### Determination of the biaxial strain in the (110) plane at which Ba2TiSnO6 (P4/mmm) attains a target volume per atom

We searched for the biaxial strain in the (110) plane that brought the volume per atom of Ba2TiSnO6 (P4/mmm) to 13.129 Å³, within 0.030 Å³, using rigid-ion Morse calculations performed with LAMMPS. The grid of settings comprised -2, -1, 0, +1 and +2 % only.

The initial setting was +2 %, giving 13.711 Å³. Because stretching a crystal usually gives it more volume, and the result up to that point was too high, +1 % was chosen next. It gave 13.559 Å³. A linear estimate from the last two runs placed the target near −1.8 %, so the next run was made at −2 %, the closest available setting. It gave 13.147 Å³. This lay close enough to the target of 13.129 Å³, and the search stopped after three runs.

For reference, the runs were collected in the table below, arranged in the sequence in which they were made.

\begin{tabular}{lr}
\hline
strain (\%) & volume per atom (Å³) \\
\hline
2 & 13.711 \\
1 & 13.559 \\
-2 & 13.147 \\
\hline
\end{tabular}